## Solution: choosing the strain along [11-20] under uniaxial stress that gives PdTe2 (CdI2 type) its wanted volume per atom

For PdTe2 (CdI2 type), find the strain along [11-20] under uniaxial stress at which the volume per atom comes to 23.905 Å³ within 0.010 Å³. Each run is a calculation with PBEsol in Quantum ESPRESSO. The setting must be one of -4.5, -3, -1.5 and 0 %, as no other runs are possible.

At 0 %, the first run gives 23.992 Å³. Known from physics: stretching a crystal usually gives it more volume. With the current value too high, the search moves to -3 % and obtains 23.823 Å³. A straight line through the last two runs reaches the target at about -1.5 %. The nearest available setting is -1.5 %, which gives 23.904 Å³. The search therefore ends here, after three runs, with a result close enough to 23.905 Å³.

For reference, here are all the runs in the sequence in which they were made.

```
strain (%)  volume per atom (Å³)
0                         23.992
-3                        23.823
-1.5                      23.904
```